## Which strain along [11-20] under uniaxial stress gives AlIn3Sb2P2 (R3m) the transverse strain I wanted

I wanted to find the strain along [11-20] under uniaxial stress at which AlIn3Sb2P2 (R3m) has a transverse strain of -0.32 %, give or take 0.03 %, and used SevenNet-l3i5+D3(BJ) in SevenNet 0.13.0 to get there. Keep in mind that I can only compute at -1, -0.5, +0.5 and +1 %.

At +0.5 % the first calculation gives -0.16 %.
So far the value is too high. We know that a crystal that is stretched in one direction usually shrinks across it, so the next setting I tried was +1 %. It gave -0.31 %.
Since this is within the tolerance, I ended the search here.